## A search of crystals that contain gallium for a chosen minimum direct gap

The question is which of 12 crystals that contain gallium has a minimum direct gap of 0.647 eV, within 0.100 eV. The minimum direct gap is calculated with TPSS in VASP, one candidate at a time. The geometries are taken from an earlier relaxation carried out with PBEsol. The following table lists the candidates with the mean atomic mass of each, taken as known.

\begin{tabular}{lr}
\hline
candidate & mean atomic mass (u) \\
\hline
AlGaIn2Sb4 (Pm) & 102 \\
AlGa2InO6 (Cm) & 38 \\
AlGa2InSe6 (Cm) & 76 \\
Ga3In2As4P (I-4m2) & 77 \\
GaSb (wurtzite) & 96 \\
AlGa2InS6 (Cm) & 47 \\
Al2GaInSb4 (Cm) & 91 \\
Ba2YGaS5 (Cmc2\_1) & 66 \\
AlGaB2N4 (Cm) & 22 \\
AlGa2In3N6 (P3m1) & 50 \\
Al4GaSb5 (R3m) & 79 \\
AlGa3O6 (R3) & 33 \\
\hline
\end{tabular}

Earlier results for crystals that contain gallium point to a tendency for the minimum direct gap to be smaller when the mean atomic mass is higher, and the search makes use of this.

1. The first candidate is AlGa2InS6, with a calculated minimum direct gap of 1.621 eV.
2. Since the result lies above the target, the next candidate should have a higher mean atomic mass. The crystal Ba2YGaS5, with 66 u, gives 1.785 eV.
3. The rule of thumb fails for Ba2YGaS5, whose result lies further from the target than before. Evidently the mean atomic mass is not the only factor, and the search proceeds. As the result is too high, the search moves to a higher mean atomic mass and takes Al2GaInSb4 (91 u), which comes out at 0.581 eV.

The value is close enough to the target of 0.647 eV, so the search ends with this crystal.